Which of the films that contain nickel has the wanted maximum atomic spin moment

Which of 15 films that contain nickel has a maximum atomic spin moment of 2.616 μB, within 0.090 μB? The maximum atomic spin moment is calculated with LDA in FLEUR MaX-R8.1, one candidate at a time. The crystal structures had been relaxed with PBEsol before these calculations.

The table below lists the density of states near the Fermi level of each candidate, taken from earlier calculations.

```
candidate       crystal structure                     film  DOS within 0.2 eV of the Fermi level (states/eV per atom)
CoNi2(0001)                     –  12 Å, Ni at the surface                                                        1.3
CoNiCu(100)                  C2/m                   18.3 Å                                                        1.1
Ni3Au2(0001)                    –  10 Å, Au at the surface                                                        1.3
FeNi(101)                       –  10 Å, Fe at the surface                                                        1.0
MnAlNi2(110)                    –   8 Å, Mn at the surface                                                        0.6
Ni2Au(111)                      –   7 Å, Ni at the surface                                                        2.2
Co3Ni2Ru(110)                Pmmm                    8.1 Å                                                        1.6
CoNi3(0001)              P6_3/mmc                    6.0 Å                                                        1.6
CoNi(110)                  P4/mmm                    6.9 Å                                                        1.4
Fe3NiPt(001)                    –  13 Å, Pt at the surface                                                        1.2
Co5Ni(001)                   P2/m                    6.0 Å                                                        1.4
Ni2CuPt(110)                    –   8 Å, Cu at the surface                                                        1.6
Al5Fe2Ni7(110)                  –  14 Å, Fe at the surface                                                        0.7
FeNi3(111)             Cu3Au type                    4.0 Å                                                        1.2
NiAu2(110)                      –   9 Å, Ni at the surface                                                        1.2
```

For films that contain nickel, earlier results indicate that the maximum atomic spin moment is mostly smaller where the density of states near the Fermi level is higher, which informs the choice of candidate. First, CoNi2(0001) is calculated, giving 1.665 μB. Since the result is too low, FeNi(101) is chosen for its lower density of states near the Fermi level (1.0 states/eV per atom). It gives 2.608 μB. This is within the tolerance of the target, so this crystal is the one sought.